The question addressed here is which of 13 crystals of space group Pm that contain nitrogen has a band gap of 0.9 eV, within 0.1 eV. The band gap is calculated for one candidate at a time with r2SCAN in the unnamed code. Prior to these calculations, the structures were relaxed with PBEsol. Each candidate's mean atomic mass has been determined previously and is shown below.

```
candidate    mean atomic mass (u)
VSnN2F2                      39.3
Ga2In2AsN3                   60.8
Ge3Sn3N8                     49.0
V3Al3N8                      24.7
ZrSn2N4                      55.0
GaIn3SbN3                    72.2
GeSn2N4                      52.3
SiGeSn4N8                    49.1
Si5GeN8                      23.2
Ga2In2As3N                   76.0
ZrSi3Ge2N8                   30.9
Zr3Nb2Cr3N8                  45.5
Si2Ge3SnN8                   36.1
```

Prior results for crystals of space group Pm that contain nitrogen suggest that the band gap is mostly smaller where the mean atomic mass is higher, and the search makes use of this relation. For Si5GeN8, the first candidate, the band gap is found to be 4.6 eV. Because this value is above the target, the next calculation concerns Ga2In2AsN3, whose mean atomic mass is higher, at 60.8 u. It returns 0.0 eV. Joining the last two results by a straight line indicates a mean atomic mass of roughly 53.4 u for the target. The nearest remaining candidate is GeSn2N4 (52.3 u), which gives 0.9 eV. The result matches the target of 0.9 eV, so this crystal is the one sought, found after three runs.